Identifying, among crystals that contain lead, a crystal with the required formation energy

Calculations with VASP, using PBE, are performed candidate by candidate in order to find which of 10 crystals that contain lead has a formation energy of −1.6432 eV/atom, within 0.0800 eV/atom.

The candidates, together with their mean atomic mass, already known, are set out below.

<table>
<tr><th>candidate</th><th>structure</th><th>mean atomic mass (u)</th></tr>
<tr><td>ZnSnPb4Te6</td><td>P-3m1</td><td>148</td></tr>
<tr><td>SnPbTeSe</td><td>P4/mmm</td><td>133</td></tr>
<tr><td>SnPb3S4</td><td>Pm-3m</td><td>109</td></tr>
<tr><td>Sc2SnPbO6</td><td>R-3</td><td>51</td></tr>
<tr><td>Zn3PbTe2Se2</td><td>R3m</td><td>102</td></tr>
<tr><td>GeSnPb2</td><td>R3m</td><td>151</td></tr>
<tr><td>Cs2SnPbBr3Cl3</td><td>Pm</td><td>94</td></tr>
<tr><td>Al8InPb3</td><td>P-3m1</td><td>79</td></tr>
<tr><td>RuPbO4</td><td>Cmmm</td><td>62</td></tr>
<tr><td>Pb2P2O7</td><td>Fd-3m</td><td>53</td></tr>
</table>

Which candidate to try is decided with reference to crystals that contain lead, for which earlier work shows that a higher mean atomic mass is mostly accompanied by a higher formation energy. The calculation for Al8InPb3, the first candidate, yields 0.2359 eV/atom. To lower the result, a candidate with a lower mean atomic mass is needed, and Sc2SnPbO6 (51 u) is calculated next, giving −2.3734 eV/atom. Of the candidates not yet calculated, RuPbO4, with a mean atomic mass of 62 u, lies nearest to the linear estimate of 59 u. It gives −0.8702 eV/atom. A linear estimate places the target at a mean atomic mass of about 56 u, and the remaining candidate nearest to it is Pb2P2O7, whose mean atomic mass is 53 u. Its result is −1.0846 eV/atom. The search therefore closes here. For the wanted crystal, the evidence gathered thus far and the guiding rule indicate a mean atomic mass somewhere between 51 u and 53 u, and no remaining candidate has one in that interval. The nearest value obtained was −1.0846 eV/atom, for Pb2P2O7.